**Search for the strain along [11-20] under uniaxial stress at which SnPbSe2 (R-3m) reaches a set density**

At which strain along [11-20] under uniaxial stress does the density of SnPbSe2 (R-3m) come to 6.884 g/cm³, within 0.005 g/cm³? I settle this with PBE calculations in GPAW 26.7.0. I can run the calculations only at the following settings: 0, +1.2, +2.4 and +3.6 %.

At 0 %, the first calculation yields 6.977 g/cm³. The result so far is too high. Since stretching a crystal usually lowers its density, I move to +2.4 %, which gives 6.912 g/cm³.

From a straight line through the last two results, I expect the target near +3.4 %. At +3.6 %, the nearest setting I can use, the result is 6.881 g/cm³. The result lies within the tolerance. I end the search after three runs.